**Searching among crystals of space group R-3m for a prescribed band gap**

Using MS2 in GPAW 26.7.0, we calculate the band gap of 14 crystals of space group R-3m in sequence until one reaches 1.2 eV within 0.2 eV. These calculations start from structures relaxed with PBEsol.

The mean atomic mass of each candidate is already known and listed below.

```
candidate  mean atomic mass (u)
AlCo3SnS2                 55.23
NaLaSe2                   79.96
InCuO2                    52.59
RbScO2                    40.61
LiAlO2                    16.48
AlGa                      48.35
NiO                       37.35
In2TeS                    97.32
ScAlN2                    24.99
MnS                       43.50
ZnSnSe2                   85.51
NaBrF2                    35.22
BeSnSe2                   71.42
SiGe5N8                   35.95
```

Prior data on crystals of space group R-3m link a higher mean atomic mass with a smaller band gap in most cases. This relation directs the search.

First, SiGe5N8 is calculated, yielding 2.5 eV.

The value is too high. Next comes InCuO2, with a higher mean atomic mass of 52.59 u, giving 0.4 eV.

A straight line through the last two results puts the target at a mean atomic mass of about 46.25 u. Of the remaining candidates, AlGa comes nearest (48.35 u) and gives 0.0 eV.

The rule of thumb fails for AlGa, whose result moved away from the target. The mean atomic mass alone does not decide the outcome. To raise the result, the search moves to a lower mean atomic mass with NiO (37.35 u), which gives 2.2 eV.

The last two results, joined by a straight line, point to a mean atomic mass of roughly 42.35 u. MnS, with 43.50 u, is nearest among those left and returns 1.2 eV.

This is the crystal sought, and the search ends after five runs.